Which of 9 crystals that contain lanthanum has a density of 6.557 g/cm³, within 0.200 g/cm³? To answer this, the density is calculated with PBE in VASP 6.6.1 for one candidate after another. Below is a table of the candidates and their known mean atomic mass.

\begin{tabular}{lr}
\hline
candidate & mean atomic mass (u) \\
\hline
La2SiF2 (P4/mmm) & 68.78 \\
La3Te4 (I-43d) & 132.45 \\
La3N (P6/mmm) & 107.68 \\
LaTlCl4 (P-1) & 80.85 \\
LaScCl6 (Fm-3m) & 49.57 \\
LaB6 (R-3m) & 29.11 \\
La2LuAs3 (I4/mmm) & 112.93 \\
Sr4La (Im-3m) & 97.88 \\
NaLaTe2 (I4\_1/amd) & 104.27 \\
\hline
\end{tabular}

Since earlier results for crystals that contain lanthanum mostly pair a higher mean atomic mass with a higher density, the mean atomic mass of each candidate serves as a guide to its density.

The first candidate is La2LuAs3, and its density comes out at 6.780 g/cm³. That is too high. A candidate with a lower mean atomic mass is needed, so La3N (107.68 u) comes next and gives 6.472 g/cm³. With this result, the search for a crystal near 6.557 g/cm³ is complete.